Finding a wanted effective hole mass among crystals that contain calcium

Among 11 crystals that contain calcium, we look for an effective hole mass of 1.157 mₑ, give or take 0.070 mₑ. The candidates are calculated one after another using PBE in CP2K. Earlier calculations give the minimum direct gap of each candidate, listed below.

| candidate | structure | minimum direct gap (eV) |
|---|---|---|
| Ca2YInTe5 | P2_1 | 0.886 |
| Na3CaYSe4 | P-43m | 2.647 |
| CaSc2HfO6 | R3 | 4.506 |
| CaZn2O3 | P3m1 | 1.120 |
| CaHfO3 | cubic perovskite | 4.181 |
| CaCN2 | R-3m | 4.395 |
| CaZnAsI | R3m | 1.083 |
| Ba4CaO5 | I4/mmm | 2.204 |
| Ca2TaInO6 | P4/mmm | 2.811 |
| CaF2 | rutile | 6.647 |
| Ca3Se2S | P-6m2 | 3.004 |

We let earlier results for crystals that contain calcium guide the choice. In those, the ones with a larger minimum direct gap mostly have a larger effective hole mass.

Our first calculation is for Ca2YInTe5, and it gives an effective hole mass of 0.385 mₑ.

Since the result is below the target, we pick a crystal with a larger minimum direct gap, namely Ba4CaO5 (2.204 eV). It gives 1.063 mₑ.

The last two results, joined by a straight line, call for a minimum direct gap of about 2.387 eV. We take Na3CaYSe4, the nearest remaining match at 2.647 eV, and get 1.187 mₑ.

That meets the target of 1.157 mₑ, and this crystal is the one we were after.